# Searching crystals that contain chlorine for a target refractive index

Target: a refractive index of 2.909, within 0.030. Candidates: 9 crystals that contain chlorine. Method: PBE in VASP, one candidate per run. The table lists the minimum direct gap for each candidate, taken from earlier calculations.

| candidate | minimum direct gap (eV) |
|---|---|
| Rb2BrCl (P4/mmm) | 4.184 |
| CaClF (P6_3/mmc) | 5.542 |
| LuBe2N2Cl (P-6m2) | 1.651 |
| CsKAgSbCl6 (F-43m) | 2.352 |
| LiAg3Cl4 (P-43m) | 1.961 |
| LiCl (NiAs type) | 6.253 |
| Ca6BiPCl6 (P4/mmm) | 1.696 |
| YTl2AuCl6 (Fm-3m) | 2.522 |
| Cd2P3Cl (C2/c) | 1.591 |

In earlier results for crystals that contain chlorine, those with a larger minimum direct gap mostly have a lower refractive index. The choice of candidate follows this trend. The search starts with Rb2BrCl, which gives 1.645. Too low, so the search moves to a smaller minimum direct gap and takes Cd2P3Cl (1.591 eV), which yields 2.917. This is the crystal the search was looking for.